Which of 11 crystals that contain magnesium has a minimum direct gap of 3.2 eV, within 0.1 eV? We calculated the minimum direct gap one candidate at a time with LDA in FLEUR. The geometries used here come from earlier relaxations with PBEsol. For each candidate the mean atomic mass was known beforehand, as the table shows.

| candidate | structure | mean atomic mass (u) |
|---|---|---|
| Mg3CdO4 | Pm-3m | 31 |
| MgTe3 | P-42_1m | 102 |
| Na2MgZnAs2 | P-4m2 | 48 |
| MgH2 | Pnma | 9 |
| Mg3Te2Se | P-6m2 | 68 |
| Mg2HfTiO6 | P4/mmm | 37 |
| La4MgP4O | P-43m | 72 |
| Mg2Si | antifluorite | 26 |
| Mg4ZnCdAs4 | Pm | 57 |
| Mg3Al2N4 | C2/c | 20 |
| MgS | rock salt | 28 |

In earlier results for crystals that contain magnesium, the minimum direct gap was mostly smaller where the mean atomic mass was higher. The search uses this as a guide.

We started with Mg2HfTiO6, which gives 0.9 eV. The result is under the target, so the next choice was MgH2, with its lower mean atomic mass of 9 u. It gives 3.2 eV. The search ends with MgH2, whose value of 3.2 eV meets the target after two runs.